We search 11 crystals of three elements for one with a minimum direct gap of 2.159 eV to within 0.200 eV. Candidates are calculated one after another using LDA in ABINIT. For each candidate, the volume per atom from earlier calculations is given in the table below.

<table>
<tr><th>candidate</th><th>structure</th><th>volume per atom (Å³)</th></tr>
<tr><td>TaRuSb</td><td>half-Heusler</td><td>18.73</td></tr>
<tr><td>SrWO4</td><td>I4_1/a</td><td>13.70</td></tr>
<tr><td>HfRuTe</td><td>half-Heusler</td><td>19.58</td></tr>
<tr><td>ZrSnO4</td><td>Cmmm</td><td>12.21</td></tr>
<tr><td>KCdAs</td><td>P4/nmm</td><td>25.44</td></tr>
<tr><td>Sr2CaBi2</td><td>P-3m1</td><td>35.90</td></tr>
<tr><td>Si3GeO8</td><td>Cmmm</td><td>7.97</td></tr>
<tr><td>In4AsP3</td><td>P-43m</td><td>25.31</td></tr>
<tr><td>Sr3MgO4</td><td>Pm-3m</td><td>14.88</td></tr>
<tr><td>NaLi2Sb</td><td>Heusler</td><td>18.38</td></tr>
<tr><td>AlBN2</td><td>P-4m2</td><td>7.85</td></tr>
</table>

Earlier results for crystals of three elements show a tendency for the minimum direct gap to be smaller when the volume per atom is larger. This is used to guide the selection.

1. We start with In4AsP3, which gives 0.336 eV.
2. With the result below the target, we continue with Sr3MgO4, whose volume per atom is smaller at 14.88 Å³. It gives 2.215 eV.

This value agrees with the target of 2.159 eV within the tolerance, so this crystal is the one looked for.